### Identification of a crystal with a given effective electron mass from among crystals that contain cadmium

From 16 crystals that contain cadmium, a crystal is to be identified whose effective electron mass is 0.11 mₑ, within 0.02 mₑ. The effective electron mass is obtained one candidate at a time from PBEsol calculations in Quantum ESPRESSO. Earlier calculations give the following values of band gap for the candidates.

| candidate | band gap (eV) |
|---|---|
| ZnCdTe2 (P3m1) | 0.699 |
| Mg2ZnCdTe4 (Pm) | 1.229 |
| CdZnS2 (P-4m2) | 1.357 |
| Cd6TeSe3S2 (C2) | 0.511 |
| Zn3CdSeS3 (Pm) | 1.502 |
| Zn3Cd2Te5 (R3m) | 0.766 |
| CdPb3Se3S (R3m) | 0.344 |
| Zn2CdBr4F2 (I4/mmm) | 1.450 |
| CdF2 (P6_222) | 3.695 |
| CdTe (wurtzite) | 0.659 |
| Zn3Cd2S5 (R3m) | 1.332 |
| Cd3SeS2 (I-4m2) | 0.738 |
| MgZn2CdO4 (Amm2) | 0.667 |
| CaCdS2O8 (Amm2) | 3.494 |
| ZnCdSnTe3 (P3m1) | 0.465 |
| Mg2Zn2CdS5 (R3m) | 1.692 |

The choice is guided by earlier results for crystals that contain cadmium: where the band gap is larger, the effective electron mass is mostly larger as well.

The first candidate is Zn3Cd2Te5, whose effective electron mass comes out as 0.07 mₑ.

Since the value is too low, a candidate with a larger band gap is chosen, namely Zn3Cd2S5 (1.332 eV). The calculation gives 0.15 mₑ.

The last two results, joined by a straight line, point to a band gap of about 1.049 eV. The nearest candidate left is Mg2ZnCdTe4 (1.229 eV), which gives 0.11 mₑ.

This lies within the tolerance, and the crystal is accordingly the one sought.